# Finding a target Debye temperature among crystals of space group Pm

My aim was to find a crystal among 11 crystals of space group Pm with a Debye temperature of 249.23 K, allowing a deviation of 9.00 K. Each candidate was calculated separately with SevenNet-0 in SevenNet.

The table below lists the mean nearest-neighbour distance of each candidate, taken from earlier calculations.

| candidate | mean nearest-neighbour distance (Å) |
|---|---|
| CoPt3Si3Ge | 2.3939 |
| AlW2Mo3 | 2.6998 |
| CuAgPdSn | 2.7571 |
| NiPd2PtSi4 | 2.4023 |
| La3Y3Nb2O14 | 2.1319 |
| Ni3IrSi3Ge | 2.3498 |
| La2LuAlO6 | 2.0335 |
| HfCo2NiSi4 | 2.3652 |
| Co5Ni3Si3Ge5 | 2.3380 |
| ZrTi2NiSi4 | 2.4198 |
| Li8H6BrClO6 | 1.4727 |

I chose the next candidate based on earlier results for crystals of space group Pm, where a larger mean nearest-neighbour distance usually comes with a lower Debye temperature.

I started with La3Y3Nb2O14, which gave 456.24 K. This was too high, so I chose a crystal with a larger mean nearest-neighbour distance next: CuAgPdSn, whose mean nearest-neighbour distance is 2.7571 Å. It gave 175.47 K. A linear estimate from the last two results pointed to a mean nearest-neighbour distance of about 2.5929 Å. I picked AlW2Mo3, with 2.6998 Å, as the closest remaining crystal and obtained 178.50 K. Since the result was below the target, I moved to a smaller mean nearest-neighbour distance and tried ZrTi2NiSi4 (2.4198 Å), which gave 408.77 K. In the end, the search gave no crystal in the range I needed. My results and the search rule placed the wanted mean nearest-neighbour distance between 2.4198 Å and 2.6998 Å, and none of the candidates still open to me has a value there. The nearest result I obtained belongs to AlW2Mo3, with 178.50 K.